For Al2GaN3 (P3m1), the biaxial strain in the (11-20) plane is sought at which the minimum direct gap comes to 2.934 eV, with a tolerance of 0.040 eV. Each run uses PBE as implemented in FLEUR. The calculations used structures previously relaxed with PBEsol. The available runs are restricted to the settings -1, 0, +1 and +2 %.

The initial run is made at +1 % and gives 2.818 eV. This is below the target, and a single run does not show in which direction to move. A second run is therefore made at +2 %. It gives 2.626 eV. The last two results, joined by a straight line, reach the target at roughly +0.4 %. At 0 %, the nearest available setting, the result is 3.004 eV. Neither 0 % nor +1 %, which are neighbours among the available settings, gives a result within the tolerance, although the target of 2.934 eV lies between them. The nearest is 0 % with 3.004 eV. Interpolating linearly, the target would be reached at about +0.4 %.